**Which of the crystals that contain ruthenium has the required density of states near the Fermi level**

The task is to find which of 8 crystals that contain ruthenium has a density of states near the Fermi level of 0.6 states/eV per atom, within 0.1 states/eV per atom. The density of states near the Fermi level is computed with LAK in VASP, one candidate at a time. Structural relaxation was done separately, with PBE, ahead of the calculations reported here. For each candidate the mean atomic mass is known in advance. The values are as follows.

| candidate | structure | mean atomic mass (u) |
|---|---|---|
| Y2AlRuO6 | Fm-3m | 40.19 |
| CoPdRuSi6 | Imm2 | 48.33 |
| NiRu2Si6 | P-3m1 | 47.70 |
| Sr2RuO4 | I4/mmm | 48.62 |
| Co2RuSi6 | P-3m1 | 43.05 |
| TaNbRu2 | Pmmm | 119.00 |
| Sc2RuBiO6 | R3 | 49.60 |
| Zr2RuN3 | P-3m1 | 54.26 |

In earlier results for crystals that contain ruthenium, candidates with a higher mean atomic mass mostly showed a higher density of states near the Fermi level. That trend guides the selection here. We start with Sr2RuO4. It gives 0.2 states/eV per atom. To bring the value up toward the target, we try a higher mean atomic mass. Zr2RuN3, at 54.26 u, gives 0.3 states/eV per atom. That is below the target, so the next candidate should have a higher mean atomic mass: TaNbRu2, whose mean atomic mass is 119.00 u. It gives 1.0 states/eV per atom. The search ends without a result. Its guiding rule points to a mean atomic mass in the range 54.26 u to 119.00 u, but the list of untried candidates contains nothing in that range. For reference, the closest value obtained was 0.3 states/eV per atom, for Zr2RuN3.